A screen of crystals that contain magnesium for a chosen maximum atomic spin moment

Which of 8 crystals that contain magnesium has a maximum atomic spin moment of 0.61 μB, within 0.03 μB? Candidates were calculated one after another with r2SCAN in the unnamed code. The crystal structures used here had previously been relaxed with PBE. Earlier calculations provide the density of states near the Fermi level for every candidate, as given below.

| candidate | structure | DOS within 0.2 eV of the Fermi level (states/eV per atom) |
|---|---|---|
| MgNiPd2O4 | C2/m | 0.26 |
| SrMgVO4 | I4mm | 0.29 |
| Mg4CuO5 | R-3m | 0.43 |
| Sr2MgReO6 | Fm-3m | 0.33 |
| Mg3Cu2O5 | Immm | 0.51 |
| MgCd2CuO4 | P3m1 | 0.38 |
| GdMgHgPt | F-43m | 0.55 |
| Mg2ZrVS6 | R3 | 0.39 |

The choice of the next candidate was based on earlier results for crystals that contain magnesium, in which a higher density of states near the Fermi level mostly accompanies a larger maximum atomic spin moment.

Starting with Sr2MgReO6, we obtain a maximum atomic spin moment of 0.48 μB. With the value below the target, we turned to MgCd2CuO4, whose density of states near the Fermi level is higher at 0.38 states/eV per atom, giving 0.61 μB. Since its value matches the target of 0.61 μB within the tolerance, this crystal is the one that was looked for.